Which of the crystals of space group R3m has the wanted volume per atom

The task was to find a crystal with a volume per atom of 25.328 Å³, within 0.900 Å³, among 13 crystals of space group R3m. Calculations used PET-OMat-S+D3(BJ) in UPET 0.3.1, one crystal after another.

The table below lists the known mean atomic mass of each candidate.

```
candidate,mean atomic mass (u)
BiSbTe3,142.7
MgZn2S3,41.9
Cd4Te3Se,113.9
MgCdSeS,61.9
Al4GaSb5,78.6
Al4GaP5,33.3
Ti2InNi2P,59.8
In2AsP,83.9
Sc4Al2InN7,31.9
Al4GaAs5,55.2
Al6GaSbAs6,57.4
SbAsTe2S,96.8
Si7GeC8,22.8
```

Earlier results for crystals of space group R3m showed a pattern. Those with a higher mean atomic mass mostly had a larger volume per atom. This guided the choice.

We started with Al4GaAs5. It gave 22.811 Å³.

Below the target. A crystal with a higher mean atomic mass was needed. We took MgCdSeS (61.9 u), which gave 25.450 Å³.

This crystal met the target of 25.328 Å³. The search ended.